The pressure at which In2BrN (R3m) reaches a given minimum direct gap

This part of the data set asks at which pressure the minimum direct gap of In2BrN (R3m) reaches 0.547 eV, within 0.020 eV. The answer comes from calculations with PBEsol in VASP 6.6.1. The settings covered by the runs are 0, 1, 2 and 4 GPa. No other settings can be checked with this data.

A first run is made at 2 GPa. It gives 0.733 eV. The result lies above the target. To learn which way to go, a second run is made at 4 GPa, giving 0.878 eV. A linear estimate from the last two runs gives about -0.6 GPa. The next run is therefore at 0 GPa, the nearest available setting, and the result is 0.544 eV. That lies close enough to the target of 0.547 eV, so no further runs are needed.

All runs from this section appear in the table that follows, listed in the order they were made.

| pressure (GPa) | minimum direct gap (eV) |
|---|---|
| 2 | 0.733 |
| 4 | 0.878 |
| 0 | 0.544 |